Using VASP 6.6.1 and PBE, we look for the pressure at which the calculated density of states near the Fermi level of K2AgWBr6 (Fm-3m) equals 1.119 states/eV per atom, allowing a deviation of 0.007 states/eV per atom. The structures entering these calculations come from an earlier relaxation with PBEsol. Only 0, 1, 2 and 4 GPa are available as settings for the runs, and any answer must be chosen from among them.

Our first run is at 0 GPa, and it comes out at 1.197 states/eV per atom. Since the first run already sat at an end of the range and came out too high, the search can only move the other way. 1 GPa gives 1.154 states/eV per atom. Fitting a straight line through the last two runs, we expect the target at about 1.8 GPa, so the next run is at 2 GPa, the nearest possible setting. It gives 1.117 states/eV per atom. This result is within the tolerance, which completes the search.

The runs discussed so far are summarised below, in the sequence in which they were performed.

```
pressure (GPa)  DOS within 0.2 eV of the Fermi level (states/eV per atom)
0                                                                   1.197
1                                                                   1.154
2                                                                   1.117
```